The density of MgO (rock salt) is to be brought to 6.409 g/cm³, within 0.200 g/cm³, by adjusting the share of Mg replaced by Zn. Each setting is calculated with revPBE using Quantum ESPRESSO. Calculations are available only at the following settings: 0, 25, 50, 75 and 100 %.

The first setting tried is 75 %, and the value there is 5.764 g/cm³. This is too low, and one run does not show which way to move, so a second run is made at 100 %. It gives 6.526 g/cm³. This value is acceptable, being within the tolerance, and the search concludes with two runs in all. By interpolation, the value would be exactly 6.409 g/cm³ at about 96.2 %.